For AlGa3P4 (Amm2), we look for the pressure that brings the change in volume per atom to −5.580 %, to within 0.200 %, using rSCAN calculations in GPAW. The available settings are limited to 1.5, 3, 4.5 and 6 GPa.

We start at 3 GPa, which gives −3.015 %.

Since the result is above the target and one run cannot show the way, the next run is at 1.5 GPa. It comes out at −1.560 %.

The last two runs, joined by a straight line, suggest about 5.6 GPa. At 6 GPa, the nearest setting on offer, the result is −5.600 %.

Close enough to −5.580 %, so no further runs are needed.